Which of 10 sheets that contain tin has an electron affinity of 3.355 eV, within 0.050 eV? We calculate the electron affinity with HSE06@PBE in GPAW, one candidate at a time. All calculations start from structures previously relaxed with r2SCAN+rVV10.

Earlier calculations provide the band gap of all candidates, listed here.

| candidate | form | band gap (eV) |
|---|---|---|
| SnBiSbTe4 | 2 layers | 0.7 |
| NbSn2BiO6 | single layer | 3.9 |
| SnSe | 2 layers | 1.3 |
| GeSnBi4Te8 | 2 layers | 1.0 |
| GeSnS3 | single layer | 2.7 |
| MgSnP2S6 | 2 layers | 2.4 |
| SnPS3 | single layer | 2.3 |
| GeSnSeS | 2 layers | 1.3 |
| SnPbO2 | 2 layers | 2.0 |
| Sn2TeSe | single layer | 1.3 |

Among sheets that contain tin, a larger band gap has mostly gone with a smaller electron affinity in earlier results. This guides which candidate to try next. The search begins with SnPbO2, for which the electron affinity is 2.747 eV. The value is too low. GeSnBi4Te8, whose band gap is smaller at 1.0 eV, comes next and gives 4.116 eV. The result is too high. Going to a larger band gap leads us to SnSe (band gap 1.3 eV), with a result of 3.367 eV. That is within the tolerance, so the search ends with this crystal.